Of 11 crystals that contain indium, I want the one whose Debye temperature is 256 K, within 5 K. Calculations with r2SCAN+rVV10 in VASP 6.6.1 are done for one candidate at a time.

Earlier calculations already give the mean nearest-neighbour distance for every candidate. These values are collected in the following table.

| candidate | structure | mean nearest-neighbour distance (Å) |
|---|---|---|
| GaIn3As4 | P-43m | 2.534 |
| InBi | zinc blende | 2.914 |
| ScIn3 | Cu3Au type | 3.166 |
| InP | zinc blende | 2.548 |
| La3InO | Pm-3m | 2.742 |
| YAlIn2N4 | P2/m | 2.205 |
| InAs | zinc blende | 2.635 |
| In3AsP2 | P3m1 | 2.561 |
| Y3InO | Pm-3m | 2.575 |
| InBSbP | R3m | 2.194 |
| In3As2P | I-4m2 | 2.597 |

Earlier results for crystals that contain indium show that those with a larger mean nearest-neighbour distance mostly have a lower Debye temperature. This guides the choice of the next candidate.

1. The calculation for Y3InO, the first candidate, gives 349 K.
2. Above target. The next choice is InBi, with a larger mean nearest-neighbour distance of 2.914 Å, giving 147 K.
3. A straight line through the last two results puts the target at a mean nearest-neighbour distance of about 2.731 Å. Of those left, La3InO comes nearest (2.742 Å). It gives 273 K.

Summary after three runs: the search found no crystal. With 256 K as the target, the search rule and the results in hand place the wanted mean nearest-neighbour distance between 2.742 Å and 2.914 Å, and no remaining candidate has a value there. The closest result was 273 K, for La3InO.